The aim is to find which of 11 crystals that contain nickel has a quasiparticle mass enhancement of 1.07, within 0.02, calculating one candidate at a time with PBEsol+DMFT in w2dynamics. Relaxation of the structures had been done with r2SCAN before this step. The DMFT results are for the paramagnetic state at 600 K.

From earlier calculations, maximum lasting d-shell moment is already known for each candidate:

| candidate | structure | max. lasting moment of a d shell (μB) |
|---|---|---|
| Al5Co2NiIr2 | P2/m | 0.22 |
| Al2NiAg | Heusler | 0.01 |
| TiNi3 | Cu3Au type | 0.07 |
| Sr2NiCuP2 | P-6m2 | 0.14 |
| VNi4Mo | Pmmn | 0.17 |
| NiBiO3 | cubic perovskite | 0.50 |
| NiCu2 | Cmcm | 0.17 |
| InNiBi | half-Heusler | 0.05 |
| Ni2CuSn3 | R-3c | 0.06 |
| Zr6In2Ni | P-62m | 0.04 |
| NiPt4 | I4/m | 0.43 |

Guiding the choice is a rule from earlier results for crystals that contain nickel: a larger maximum lasting d-shell moment mostly comes with a larger quasiparticle mass enhancement.

The search begins with InNiBi, which gives 1.18. Since the result is above the target, Al2NiAg is chosen next for its smaller maximum lasting d-shell moment of 0.01 μB. Its result is 1.08. The search is complete after two runs, since this crystal meets the target.